So for SrSi2 (CdI2 type), we're looking for the thickness of a film with (11-20) faces where the work function comes out at 3.333 eV, within 0.010 eV. The runs are vdW-DF-cx, done in SIESTA. Structures first, then these numbers. The structures were relaxed with PBEsol. The choices are 4, 5.9, 7.9 and 9.9 Å. Those are the only settings we can run.

Start with 9.9 Å. It comes out at 3.268 eV.

The first run used the extreme setting. Its value came out too low. That leaves one direction. We try 5.9 Å and get 3.336 eV.

That is inside the tolerance. We end the search after two runs.